Calculations with LDA in FLEUR MaX-R8.1 are used to find a suitable biaxial strain in the (0001) plane for Cd2HgF6 (P-3m1). The target is a minimum direct gap of 1.77 eV. The tolerance is 0.01 eV. Before these calculations, the structures had been relaxed with r2SCAN. Runs are possible only at the following settings: -3, -1.5, 0, +1.5 and +3 %.

At 0 %, the first run gives 1.67 eV. Since the value is too low, the setting has to change. Which way to change it is unknown after one run. The run at +3 % gives 1.77 eV. The result is close enough to the target. The search finishes after two runs.